# Selecting crystals that contain aluminium by shear modulus

Among 11 crystals that contain aluminium, the target is a shear modulus of 67 GPa to within 3 GPa. Calculations use PBEsol in VASP 6.6.1 and treat one candidate at a time.

Earlier calculations give the formation energy of each candidate, listed below.

```
candidate   structure  formation energy (eV/atom)
Al4Bi3As        P-4m2                      0.0118
AlFe3B          Pm-3m                     -0.1697
AlSb2P2N         P3m1                      0.2044
Al2GaIn3N6       P3m1                     -0.5225
AlIn2Sb3         P3m1                     -0.0732
AlBAsN         Pmc2_1                     -0.4722
TiAlNiRu         P4mm                     -0.6676
Al3W2          I4/mmm                      0.0851
Al4P3N            R3m                     -0.5645
AlGa3SbAs3        R3m                     -0.2577
AlInB2N4         P3m1                     -0.4810
```

Earlier results for crystals that contain aluminium show that those with a higher formation energy mostly have a lower shear modulus. This guides the choice of candidates.

1. Candidate 1, AlInB2N4, yields 75 GPa.
2. The result exceeds the target. Moving to a higher formation energy, we take AlBAsN (-0.4722 eV/atom), which gives 68 GPa.

This value matches the target of 67 GPa within the tolerance, so the search ends with this crystal.